Which of 12 crystals that contain aluminium comes to an effective hole mass of 0.10 mₑ, give or take 0.01 mₑ? To find out, WC calculations in GPAW 26.7.0 are run for one candidate at a time. Atomic positions and cells were taken from a prior relaxation with PBEsol. The following table gives, for each candidate, the band gap obtained in earlier calculations.

| candidate | structure | band gap (eV) |
|---|---|---|
| AlGaCu2Te4 | I-4 | 0.7 |
| AlIn2As2P | P3m1 | 0.4 |
| Al2InAsP2 | P3m1 | 0.7 |
| Al3GaB2As6 | P31m | 0.5 |
| AlGa3P4 | P3m1 | 1.4 |
| Al2GaAs3 | P3m1 | 1.1 |
| Al3Ga2BAs6 | P31m | 0.6 |
| Al2Ga3AsP4 | Cm | 1.3 |
| Al3InO6 | R3 | 3.6 |
| Al2GaAsP2 | I-4m2 | 1.4 |
| Al5AsP4 | I-4 | 1.4 |
| AlGaInAs3 | P1 | 0.6 |

Earlier results for crystals that contain aluminium show that those with a larger band gap mostly have a larger effective hole mass, and this guides the choice of candidates.

The calculation for Al2InAsP2, the first candidate, yields an effective hole mass of 0.22 mₑ.

As the result is too high, the search moves to a smaller band gap and takes Al3GaB2As6 (0.5 eV), which comes out at 0.23 mₑ.

The rule of thumb fails for Al3GaB2As6, whose result lies further from the target than before. Evidently the band gap is not the only factor, and the search proceeds. Since the result lies above the target, the next candidate should have a smaller band gap. The crystal AlIn2As2P, with 0.4 eV, gives 0.10 mₑ.

This meets the target of 0.10 mₑ within the tolerance, so this crystal is the match, after three runs.